For TaAlO4 (Cmc2_1), I'm looking for the strain along [001] under uniaxial stress that gives a transverse strain of 0.62 % ± 0.07 %, using PBE in the unnamed code. The runs are limited to the following settings: -3, -1.5, +1.5 and +3 %.

Starting point +1.5 %, result −0.33 %. A crystal that is stretched in one direction usually shrinks across it. Given that the value is too low, −1.5 % is the sensible next setting, and it gives 0.33 %.

A straight line through the last two runs reaches the target at about −2.8 %. The nearest available setting is −3 %, which gives 0.65 %. That meets the target of 0.62 % within the tolerance. The search is finished.